Task: among 10 crystals of three elements, find one with a maximum zone-centre phonon frequency without LO shift of 189 cm⁻¹, within 20 cm⁻¹. Each candidate is calculated in turn with r2SCAN in VASP 6.6.1.

Known values of the mean atomic mass for all candidates:

\begin{tabular}{lr}
\hline
candidate & mean atomic mass (u) \\
\hline
SrZrN2 (R-3m) & 51.7 \\
MnPtP (half-Heusler) & 93.7 \\
CdGeSe2 (P4/mmm) & 85.7 \\
LiAgO (half-Heusler) & 43.6 \\
Cs2PdCl6 (Fm-3m) & 65.0 \\
PtSnS4 (P2/m) & 73.7 \\
Sr6GeO8 (Fm-3m) & 48.4 \\
Si2GeC (P-4m2) & 35.2 \\
MnGaPt (half-Heusler) & 106.6 \\
CsBiF4 (R-3m) & 69.6 \\
\hline
\end{tabular}

Earlier results for crystals of three elements show that a higher mean atomic mass mostly goes with a lower maximum zone-centre phonon frequency without LO shift. We use this to choose.

The first candidate is PtSnS4. Its maximum zone-centre phonon frequency without LO shift comes out as 381 cm⁻¹. The result is above the target. We pick a crystal with a higher mean atomic mass. This is MnPtP, at 93.7 u. It gives 223 cm⁻¹. Above the target. The next candidate, MnGaPt, has a higher mean atomic mass of 106.6 u. It gives 197 cm⁻¹. MnGaPt meets the target with 197 cm⁻¹.